We ask at which share of Mo replaced by W the mean nearest-neighbour distance of Au3Pt3Mo2 (P4mm) reaches 2.791 Å, within 0.001 Å. EAM calculations in LAMMPS answer this. Calculations are available only at 0, 25, 50, 75 and 100 %.

The first run, at 75 %, gives 2.809 Å.
Too high so far. With one run, the way is unclear. We test 100 %, which gives 2.817 Å.
A straight line through the last two runs reaches the target at about 19 %. The nearest available setting is 25 %. It gives 2.798 Å.
The change was in the right direction but too small. We go further, to 0 %, and obtain 2.791 Å.
The tolerance is met, and the search ends here.